**Screening point defects in crystals that contain oxygen for a set defect formation energy**

Which of 11 point defects in crystals that contain oxygen has a defect formation energy of 8.90 eV, within 0.60 eV? We calculate the defect formation energy with PBEsol in VASP, one candidate at a time.

The table below gives the outward shift of the neighbours for each candidate, taken from earlier calculations.

| candidate | crystal structure | defect | mean outward shift of neighbours (Å) |
|---|---|---|---|
| SnSiO4 | Cmmm | Si vacancy, +2% biaxial strain in the (001) plane, cell of 23 atoms | 0.22 |
| ZnGa2O4 | spinel | Ga vacancy, cell of 27 atoms | 0.17 |
| AlGaIn2O6 | P-6m2 | Al-on-In antisite, cell of 40 atoms | -0.18 |
| Ba2SrWO6 | R-3 | W-on-Ba antisite, cell of 30 atoms | -0.26 |
| NaLiY2O4 | P2_1 | Li-on-Na antisite, cell of 32 atoms | -0.09 |
| Sr2ZrTiO6 | I4/m | Ti-on-Sr antisite, cell of 30 atoms | -0.07 |
| BaSr4O5 | Immm | O vacancy (site 2 of 3), cell of 29 atoms | 0.10 |
| AlGaIn2O4 | P-3m1 | In-on-Ga antisite, cell of 32 atoms | 0.12 |
| Ti3PbO8 | Cmmm | Ti vacancy (site 1 of 2), cell of 23 atoms | 0.23 |
| Si2GeSnO8 | C2/m | O vacancy (next to 1 Ge, 1 Si and 1 Sn), cell of 35 atoms | -0.05 |
| HfTiO4 | I-4m2 | O vacancy (next to 1 Hf and 2 Ti), cell of 29 atoms | 0.17 |

We can use what earlier results tell us about point defects in crystals that contain oxygen. In these, the ones with a larger outward shift of the neighbours mostly also have a higher defect formation energy, and this steers the search.

1. The first candidate is the W-on-Ba antisite in Ba2SrWO6, and its defect formation energy comes out at 6.50 eV.
2. That is too low, so next we take a crystal with a larger outward shift of the neighbours: the Al-on-In antisite in AlGaIn2O6, whose outward shift of the neighbours is -0.18 Å. It gives -2.94 eV.
3. With the Al-on-In antisite in AlGaIn2O6 we ended up further from the target, contrary to the rule of thumb. Clearly outward shift of the neighbours does not decide everything, and we continue. We are too low, which points to a crystal with a larger outward shift of the neighbours. With 0.17 Å, the Ga vacancy in ZnGa2O4 fits, and it gives 9.14 eV.

So this crystal is the one we were searching for, and we can stop here.